For CdP2 (Pna2_1), we want to find the biaxial strain in the (100) plane at which the mean nearest-neighbour distance comes to 2.3018 Å, within 0.0007 Å. We answer this with calculations using HSE06 in VASP. It helps to know from the start that runs are possible only at -1, 0, +1 and +2 % and at no setting in between.

To start, we run the calculation at +2 %. It gives 2.3064 Å. Let us use what we know from physics. The current value is too high, and stretching a crystal usually moves its atoms apart. That points us toward 0 %, and the calculation gives 2.2970 Å.

If we draw a straight line through the last two results, it meets the target at roughly +1.0 %. We take the closest available setting, +1 %, and get 2.3017 Å. This is within the tolerance, so we stop. In total the search needed three runs.